Problem: at which biaxial strain in the (0001) plane does the strain normal to the plane of GaAlP2 (P3m1) reach 0.4 %, within 0.1 %? I answer this with PBE calculations in VASP 6.6.1. Only the following settings can be computed: -2, -1, +1 and +2 %.

I start at +2 %, which gives -0.8 %.

With the value too low, I use the fact that a crystal that is stretched in a plane usually gets thinner across it and pick -1 % next. This gives 0.4 %.

I am now within the tolerance of the target and stop after two runs.